The task is to find, among 14 crystals that contain barium, one with a bulk modulus of 52.2 GPa, to within 5.0 GPa. Each candidate needs its own MACE-MPA-0 calculation in MACE. For each candidate we already know the formation energy from previous calculations, as the table shows.

```
candidate   structure  formation energy (eV/atom)
Ba3Sn2O7       I4/mmm                       −2.41
BaSnSO2        P4/mmm                       −1.71
BaPdO2         P4/mmm                       −1.64
BaCaAl2Ga6       C222                       −0.37
Ba2Si3           Imm2                       −0.30
BaAu2SnO4       P-3m1                       −1.12
BaNb2PbO6      P4/mmm                       −2.50
BaLaBi         I4/mmm                       −0.78
Ba2SrSn3O9       Cmmm                       −2.33
Ba2ZnHgO4      P4/mmm                       −1.87
Ba3Ti2SnO9         Cm                       −2.92
BaCdPt          P-6m2                       −0.57
Ba3ZrNb2O9      P-3m1                       −3.05
BaSrHfTiO6       Pmmm                       −3.38
```

Among crystals that contain barium, those with a higher formation energy mostly have a lower bulk modulus in earlier results, and this guides our choice.

The first candidate is Ba2SrSn3O9, and its bulk modulus comes out as 134.4 GPa.

That is too high, so the next candidate has a higher formation energy: BaCdPt, with −0.57 eV/atom. It gives 45.8 GPa.

The last two points suggest, on a straight line, a formation energy of roughly −0.70 eV/atom. Among the remaining crystals BaLaBi is closest, at −0.78 eV/atom. Its result is 26.3 GPa.

The result for BaLaBi moves away from the target, against the rule of thumb, so the formation energy is not all that counts. The search continues. To raise the value, you take BaAu2SnO4, with a lower formation energy (−1.12 eV/atom), and obtain 53.2 GPa.

With 53.2 GPa, BaAu2SnO4 is close enough to 52.2 GPa, and you stop after four runs.